The aim is to find the pressure that brings the mean nearest-neighbour distance of MnZnAlCu (P4mm) to 2.573 Å, within 0.004 Å. Each run is a PBE calculation in Quantum ESPRESSO 7.5. For reference, the available settings are 0, 4, 8 and 12 GPa, and no others.

We begin at 8 GPa, which gives 2.547 Å. So far the result is too low, and pressure usually brings the atoms closer together. The search therefore continues with 4 GPa, and the value becomes 2.572 Å. This lies within the tolerance, so the search ends after two runs.